# Which of the crystals of space group Cmmm has the band gap we want

Let's search 12 crystals of space group Cmmm for one whose band gap comes to 1.870 eV, within 0.090 eV, calculating one candidate at a time with HSE06 in VASP. Here is the mean nearest-neighbour distance for every candidate, taken from earlier calculations:

```
candidate  mean nearest-neighbour distance (Å)
Zn2GeO4                                  1.887
Zn2SiO4                                  1.812
Zn2SnO4                                  1.965
AlGaIn2N4                                2.081
ZrTi2GeO8                                1.933
Sc3GaN4                                  2.193
Sc3InN4                                  2.244
ScAlIn2N4                                2.183
YAlIn2N4                                 2.198
ZrTi2SiO8                                1.877
Zn2PbO4                                  1.982
ZrHfTi2O8                                1.982
```

Earlier results for crystals of space group Cmmm show that those with a larger mean nearest-neighbour distance mostly have a smaller band gap, so we use that to choose.

The search opens with Zn2SnO4, with a band gap of 2.483 eV. The value is too high. A crystal with a larger mean nearest-neighbour distance is taken next, AlGaIn2N4 (2.081 Å), and gives 1.845 eV. Here we have it: this crystal is the one we wanted.